Target: a Fermi velocity of 7.893 ×10⁵ m/s, within 0.100 ×10⁵ m/s. Candidates: 8 crystals of space group P2/m that contain molybdenum. Each is calculated with r2SCAN in VASP, one at a time.

The mean atomic mass of each candidate is already known. It is listed below.

```
candidate  mean atomic mass (u)
NbW2Mo                   139.13
Nb2WMo                   116.40
HfTiMo2                  104.56
TaWMo2                   139.17
WMo3                     117.92
TaW2Mo                   161.15
AgMo3                     98.93
AlWMo2                   100.68
```

Earlier results for crystals of space group P2/m that contain molybdenum show that those with a higher mean atomic mass mostly have a higher Fermi velocity. This guides the choice.

The first candidate is TaWMo2. Its Fermi velocity comes out at 7.743 ×10⁵ m/s. The value is below the target, so we pick a higher mean atomic mass. TaW2Mo has 161.15 u and gives 7.861 ×10⁵ m/s. This crystal matches the target. No further candidates are needed.